**Finding the pressure that gives Ni3Pd (Cmmm) a chosen lattice parameter a**

Here the task is to find the pressure that brings the lattice parameter a of Ni3Pd (Cmmm) to 2.6321 Å, with a tolerance of 0.0020 Å. The runs are done with PBE in VASP. For this question I work with the settings 0, 4, 8 and 16 GPa only, because those are the ones at which a run can be done.

At 0 GPa I obtain 2.6568 Å. Since the value is too high and pressure usually shortens the lattice parameters, I shift to 8 GPa. The result there is 2.6334 Å. This is close enough to the target of 2.6321 Å, and the search ends after two runs.